Calculations with PBEsol in VASP 6.6.1 were used to determine at which pressure the mean nearest-neighbour distance of KLiI2O8 (R-3m) comes to 1.896 Å, within 0.003 Å. Runs are available at 0, 2.5, 5 and 7.5 GPa and at no other settings, which means the setting in question can only be one of these.

The search begins at 0 GPa, where the result is 1.904 Å. It is known that pressure usually brings the atoms closer together. With the current value too high, this pointed the search toward 5 GPa, and the run there gave 1.880 Å. A linear estimate from the last two results places the target near 1.7 GPa. The closest setting available is 2.5 GPa, where the value is 1.890 Å. Here the search stops short of success: the target 1.896 Å lies between the results for 0 GPa and 2.5 GPa, with no setting in between, and neither result is within the tolerance. The closer one is 2.5 GPa, at 1.890 Å, and linear interpolation suggests about 1.4 GPa.